Which of these 15 crystals that contain indium has a mean nearest-neighbour distance of 2.003 Å, within 0.040 Å? The mean nearest-neighbour distance is calculated for one candidate at a time with PBEsol in GPAW.

The candidates and their known mean atomic mass are as follows.

```
candidate     structure  mean atomic mass (u)
GaInO3              R3c                    47
In5SbAs4             Cm                   100
InAsF4             Cmmm                    44
Cs2In2Br3Cl3       Fmm2                    84
AlGaInAs3          P3m1                    73
V2InB2             Cmmm                    48
ScInGe2O7            C2                    38
In2Ni2Au           P3m1                   109
In8CdAu            C222                   123
CsInTe3          P2_1/c                   126
Na2AlInCl6       P4/mmm                    40
In2SiGeO7            Cm                    40
Ga2In3As5            C2                    86
InSe          NiAs type                    97
InCdPS              R3m                    73
```

For crystals that contain indium, the mean atomic mass and the mean nearest-neighbour distance have mostly risen together in earlier results. So we pick candidates with that in mind.

We start with InCdPS and get 2.518 Å. Since the result is too high, we turn to ScInGe2O7, which has a lower mean atomic mass (38 u). It gives 1.829 Å. Drawing a straight line through the last two results, the target should lie near a mean atomic mass of 47 u. The closest remaining candidate is GaInO3 (47 u), which gave 2.002 Å. That matches 2.003 Å within the tolerance, so this is our crystal.